For TiSiGe (P2), the pressure was varied to bring the mean nearest-neighbour distance to 2.535 Å, within 0.003 Å. Each run was a PBE calculation in VASP. The only settings at which runs could be carried out were 0, 4, 8 and 12 GPa.

At 0 GPa, the first calculation gave 2.595 Å.

At this point the value was too high. From physics, pressure usually brings the atoms closer together. Following this, 8 GPa was run next and gave 2.553 Å.

A linear estimate based on the last two runs gave about 11.4 GPa. The run at the nearest available setting, 12 GPa, gave 2.536 Å.

As this was close enough to 2.535 Å, the search was finished.